# Tuning the effective hole mass of RbBr (rock salt) by biaxial strain in the (001) plane

At what biaxial strain in the (001) plane would the effective hole mass of RbBr (rock salt) reach 1.37 mₑ, within 0.01 mₑ? Calculations with PBEsol in Quantum ESPRESSO were used to find out. Only a fixed set of settings was available for the simulations: -1, 0, +1 and +2 %.

The first run, at 0 %, gave 1.33 mₑ. The value was below the target, but one run gave no direction, so the next was made at −1 %, giving 1.30 mₑ. A linear estimate from the last two runs put the target near +1.3 %, so the run was made at +1 %, the closest setting available. It gave 1.37 mₑ. That settled it. The result lay within the tolerance, and three runs had been enough.